Task: find the biaxial strain in the (010) plane at which the minimum direct gap of Sr2TaBiO6 (Amm2) reaches 1.53 eV, within 0.03 eV. Calculations with PBE in Quantum ESPRESSO answer this. Geometries were taken from PBEsol relaxations done before these calculations. At -2, -1, 0, +1 and +2 % a run is possible, and at no other setting.

Starting at 0 % yields 1.67 eV. Too high so far. With a single point the direction is unknown, so -1 % is tried next, giving 1.81 eV. The last two results, joined by a straight line, point to about +1.0 %. At +1 %, the closest setting, the value is 1.53 eV. Close enough to 1.53 eV. The search stops after three runs.